## AlN (P6_3/mmc): tuning the electron affinity through the thickness of a film with (10-10) faces

The question is this. At which thickness of a film with (10-10) faces does the electron affinity of AlN (P6_3/mmc) reach 3.2 eV, within 0.1 eV? Calculations with PBE in GPAW 26.7.0 with local orbitals will answer it. The choice of setting is limited. A run can be made at 5.7, 8.6, 11.5 and 14.3 Å only.

The search starts at 14.3 Å, which gives 2.8 eV. The value from the first run is too low. That run used the outermost setting, so nothing lies further in that direction. We therefore turn to 8.6 Å, and obtain 3.0 eV.

The value approached the target without reaching it. We therefore go on to 5.7 Å, which yields 3.2 eV. The result is close enough to 3.2 eV. The search is complete after three runs.

The table below lists all runs described above, in the order in which they were made.

```
thickness (Å),electron affinity (eV)
14.3,2.8
8.6,3.0
5.7,3.2
```